Search among crystals that contain titanium by mean nearest-neighbour distance

Sought is the one among 13 crystals that contain titanium whose mean nearest-neighbour distance equals 2.163 Å within 0.030 Å. Each candidate is calculated in turn with rev-vdW-DF2 using CP2K. The following table lists the known mean atomic mass of every candidate.

| candidate | structure | mean atomic mass (u) |
|---|---|---|
| SrTiO3 | Amm2 | 36.70 |
| TiAu | P4/nmm | 122.42 |
| TiO2 | Fd-3m | 26.62 |
| SrTiO3 | I4/mcm | 36.70 |
| PbTiO3 | P4mm | 60.61 |
| Ti4PdPt3Ge4 | P-43m | 97.80 |
| TiTaVGe3 | Imm2 | 82.94 |
| Ti2NbSnS8 | P-1 | 46.99 |
| Ti2Ta2Nb2C3 | C2/m | 75.50 |
| HfTiGe2 | Amm2 | 92.90 |
| Ba2ZrTiS6 | P-3m1 | 60.61 |
| BaTiO3 | cubic perovskite | 46.64 |
| TiTa | CsCl type | 114.41 |

Since earlier results for crystals that contain titanium show a larger mean nearest-neighbour distance mostly where the mean atomic mass is higher, the candidates are chosen with this in mind.

The first candidate is TiTa, with a mean nearest-neighbour distance of 2.819 Å. The next candidate, Ti2NbSnS8, has a lower mean atomic mass (46.99 u), as the last result was too high. It gives 2.466 Å. This is too high, so a crystal with a lower mean atomic mass comes next: TiO2, whose mean atomic mass is 26.62 u. It gives 1.817 Å. This is too low, so a crystal with a higher mean atomic mass comes next: BaTiO3, whose mean atomic mass is 46.64 u. It gives 2.177 Å. With this crystal found, the search is complete after four runs.